Picking a crystal with a set mean nearest-neighbour distance from crystals of space group I-4m2

To find a crystal among 11 crystals of space group I-4m2 with a mean nearest-neighbour distance of 1.876 Å (within 0.030 Å), I calculated candidates one at a time using PET-OMAD-S in UPET. For all candidates, the mean atomic mass is known beforehand:

```
candidate,mean atomic mass (u)
ScGa2N3,38
Al2GaN3,28
ScAl2Ga4AsN8,35
Cd2PbSe3,111
Mg5Se4S,47
Zn5Se3S2,63
VAlO4,24
Sc2SeS2,47
CdPb4Se5,134
Al3Ga2In2P7,48
AlGa2In2Sb5,100
```

The choice is guided by a trend seen in earlier results for crystals of space group I-4m2: a higher mean atomic mass mostly goes with a larger mean nearest-neighbour distance.

The first candidate is Sc2SeS2, and its mean nearest-neighbour distance comes out as 2.499 Å. Too high. Moving to a lower mean atomic mass, the next candidate is VAlO4 at 24 u, giving 1.862 Å. With that, the search is over, since this crystal meets the target within tolerance.